Our target is a mean nearest-neighbour distance of 2.0809 Å for Zr3HfO8 (Amm2), within 0.0010 Å, and the setting to vary is the biaxial strain in the (001) plane. Each run is a PBE calculation in VASP 6.6.1. Only certain settings are open to the calculations here, namely -0.75, 0, +0.75 and +1.5 %.

The first run, at 0 %, gives 2.0742 Å. Because stretching a crystal usually moves its atoms apart, a value that is too low points towards +1.5 %. Running that setting yields 2.0886 Å. The linear estimate from the two latest runs is about +0.70 %. Running at +0.75 %, the nearest possible setting, gives 2.0814 Å. That is within the tolerance, so the search stops here.